Here we're looking for the thickness of a film with (11-20) faces that gives BN (wurtzite) a minimum direct gap of 4.09 eV, within 0.08 eV. The calculations are done with LDA in VASP 6.6.1. The runs are limited to 3.8, 5.1, 6.4 and 7.7 Å, with nothing in between.

Starting at 3.8 Å, we get 2.61 eV. Here the first run already used the outermost setting and landed too low. With only one side left to try, we take 5.1 Å, and the result is 3.79 eV. Good direction, so we keep going to 6.4 Å, which gives 3.92 eV. We're getting closer, but we need to go further. At 7.7 Å we get 4.12 eV. This is close enough to 4.09 eV, within the tolerance, so the search is done after four runs.